Finding the biaxial strain in the (010) plane that gives Cd5SeS4 (Cm) the minimum direct gap I want

The question is at which biaxial strain in the (010) plane the minimum direct gap of Cd5SeS4 (Cm) reaches 1.328 eV, within 0.020 eV, and r2SCAN calculations in VASP are used to find it. The calculations can only be done at 0, +1, +2 and +3 %, not at values in between.

At 0 %, the first result is 1.361 eV.
The first run used the setting at the very end of the range, and its result was too high, so the search continued with the settings on the only side left, beginning with +1 %. It gave 1.276 eV.
No available setting hits the target. The neighbouring settings 0 % and +1 % bracket 1.328 eV, yet both miss it by more than the tolerance, with 0 % coming closest at 1.361 eV. Interpolating linearly between them puts the target at roughly +0.4 %.